Bismuth-doped crystals that contain germanium selected by their change in volume per atom

One by one, 9 bismuth-doped crystals that contain germanium are calculated with PET-OMat-S in UPET, with the goal of finding a change in volume per atom of 3.65 % within 0.10 %. Earlier calculations provide the distance to the site's neighbours for all of the candidates, summarised in the table that follows.

```
candidate   crystal structure                      defect  mean distance to neighbours (Å)
Sr3GeO5                 P-43m  Bi-doped, cell of 36 atoms                             2.13
Pd6Si2Ge                   P3  Bi-doped, cell of 27 atoms                             2.80
MgGeN2                 Pna2_1  Bi-doped, cell of 32 atoms                             2.18
Si2Ge13Sn                P3m1  Bi-doped, cell of 48 atoms                             2.82
Cd2GeSnO6                  R3  Bi-doped, cell of 40 atoms                             2.21
Mg2SiGeN4                  Pc  Bi-doped, cell of 32 atoms                             2.19
MgZnGe2O6                  R3  Bi-doped, cell of 40 atoms                             2.26
Pt2SiGe                P2_1/m  Bi-doped, cell of 32 atoms                             2.89
SiGe2Sn3N8                 Pm  Bi-doped, cell of 42 atoms                             2.22
```

Among bismuth-doped crystals that contain germanium, a larger distance to the site's neighbours has mostly gone together with a smaller change in volume per atom in earlier results, and the search makes use of this.

Starting with Bi-doped Si2Ge13Sn, we obtain a change in volume per atom of 1.59 %. That falls short of the target, which points to a smaller distance to the site's neighbours. The next candidate is Bi-doped MgZnGe2O6 (2.26 Å), and it yields 3.79 %. Since the value is too high, we move to a crystal with a larger distance to the site's neighbours, namely Bi-doped Pd6Si2Ge at 2.80 Å. Its result is 3.68 %. Since this result falls within the tolerance, this is the crystal that was sought, found after three runs.